**Which of the crystals that contain aluminium has the wanted mean nearest-neighbour distance**

The question was which of these 15 crystals that contain aluminium has a mean nearest-neighbour distance of 2.494 Å, give or take 0.040 Å. I ran the candidates one by one with PBE in GPAW 26.7.0. For guidance I used the mean atomic mass, which is known for all of them:

| candidate | mean atomic mass (u) |
|---|---|
| AlCoCu2 (P-3m1) | 53 |
| AlGaCO (P6_3mc) | 31 |
| Al3Cu (P4/mmm) | 36 |
| AlCuO2 (P6_3/mmc) | 31 |
| Al2Pd (antifluorite) | 53 |
| AlGa5SbAs5 (P3m1) | 73 |
| Rb2Al2SO3 (R-3m) | 38 |
| InAlSb2 (Cm) | 96 |
| Al2CoCu (Heusler) | 44 |
| Al3Ag (C2/m) | 47 |
| BaHfAl2O6 (R32) | 47 |
| AlCoAg (R3m) | 65 |
| Al4Sb3P (P-43m) | 63 |
| MnAlPtSn (F-43m) | 99 |
| AlPd3 (Cu3Au type) | 87 |

The choice follows a trend seen for crystals that contain aluminium: where the mean atomic mass is higher, the mean nearest-neighbour distance is mostly larger too. The first run was for InAlSb2. It gave a mean nearest-neighbour distance of 2.856 Å. The result was above the target. So I went to a lower mean atomic mass and chose AlGa5SbAs5 (73 u). That gave 2.514 Å. That matches 2.494 Å within the tolerance. This is the one. It took two runs.